Search over biaxial strain in the (001) plane for a target strain normal to the plane of Mg2Zn3O5 (Imm2)

For Mg2Zn3O5 (Imm2), the biaxial strain in the (001) plane was sought at which the strain normal to the plane equalled 0.730 % to within 0.200 %. The strain normal to the plane was calculated with r2SCAN using VASP. No settings other than -1, -0.5, +0.5 and +1 % could be used for the runs.

A first calculation was carried out at -1 % and gave 1.469 %.

The current value was too high, and because a crystal that is stretched in a plane usually gets thinner across it, the search turned to the side this implied. At -0.5 % the result was 0.745 %.

This met the target of 0.730 % within the tolerance, and no further runs were made.